**Determination of the strain along [110] under uniaxial stress at which SiGeS4 (I-4) attains a target effective electron mass**

It was to be determined at which strain along [110] under uniaxial stress the effective electron mass of SiGeS4 (I-4) comes to 1.244 mₑ within 0.010 mₑ. Calculations were performed with Quantum ESPRESSO at the PBE level. No runs can be carried out except at 0, +1.2, +2.4 and +3.6 %.

The starting point was +1.2 %, for which 1.172 mₑ was found. The first value lies below the target. To establish which way to proceed, a second run was carried out at 0 %. The result was 1.109 mₑ. A linear estimate from the two most recent runs gives about +2.6 %. Since +2.4 % is the nearest available setting, it was used. The result was 1.240 mₑ. The tolerance is met, and the search is concluded with three runs in total.